This search uses PBEsol in Quantum ESPRESSO to find out at which biaxial strain in the (010) plane the in-plane stress of TaNbIn2O8 (P2) comes to −4.4 GPa, within 0.4 GPa. The available settings are limited to -1.5, -0.75, +0.75 and +1.5 %.

The search opens with a run at −0.75 %. The result is −2.1 GPa.

So far the result is too high, and more stretching needs more tensile stress. That points to −1.5 %, and the run there gives −4.2 GPa. At −1.5 % the result is −4.2 GPa, which meets the target of −4.4 GPa. That took two runs.